Our aim was to tune the share of Si replaced by Sn until the mean nearest-neighbour distance of Si3Ge3N8 (C2) came within 0.007 Å of 1.852 Å. All runs were done in CP2K 2026.2 with PBEsol. Our choice was restricted to the settings we could actually run, which were 0, 33.3, 66.7 and 100 %.

The run at 100 % comes out at 1.918 Å. The value from the first run, at the extreme setting, was too high. With only one direction left to go, we moved on to 33.3 %. This run gave 1.793 Å. A linear estimate based on the last two runs gives about 65 %. We ran 66.7 %, as close to that as possible, and obtained 1.857 Å. That lies within the tolerance of the target, so no more runs are needed.